Question: which of 11 crystals of three elements has a maximum atomic spin moment of 7.1 μB, within 0.2 μB? Method: WC in PySCF, one candidate per run. All calculations start from structures that had been relaxed with PBEsol. Below is the density of states near the Fermi level for every candidate. These values were calculated earlier.

```
candidate  structure  DOS within 0.2 eV of the Fermi level (states/eV per atom)
PrTl2Cd      Heusler                                                        3.9
KPrH2          P-3m1                                                        0.6
Fe2CoNi         Pmmm                                                        0.9
Gd3InN         Pm-3m                                                        0.4
NdAuSn        P6_3mc                                                        1.8
MnGaPd2      Heusler                                                        0.5
PrCdAu2      Heusler                                                        3.4
VCrBi2         P-3m1                                                        0.8
LiGdAg2       P4/mmm                                                        0.6
GdYN2         P4/mmm                                                        0.0
KSmO2       P6_3/mmc                                                        1.1
```

The choice is guided by earlier results for crystals of three elements. In these, a higher density of states near the Fermi level mostly comes with a smaller maximum atomic spin moment. The first run is for PrCdAu2. Its maximum atomic spin moment is 2.4 μB. Too low. MnGaPd2 is chosen next for its lower density of states near the Fermi level of 0.5 states/eV per atom. The result is 4.2 μB. The value falls short. Moving to a lower density of states near the Fermi level, the next candidate is GdYN2 (0.0 states/eV per atom). It gives 7.1 μB. The crystal meets the target. No further candidates are needed.